For ScAlN2 (P4/mmm), I want the biaxial strain in the (001) plane that puts the in-plane stress at 9.8 GPa, within 1.0 GPa. The runs use PBEsol in GPAW 26.7.0. The available settings are -2.4, -1.2, +1.2 and +2.4 %, and I have no runs between them.

The run at -2.4 % comes first and gives -13.3 GPa. The value so far is too low. Since more stretching needs more tensile stress, I moved to +1.2 %, which gave 5.2 GPa.

A linear estimate from the last two runs puts the target near +2.1 %, so I run at +2.4 %, the closest available setting. It gives 9.7 GPa. With this, the search is done. The result is within the tolerance, and it took three runs.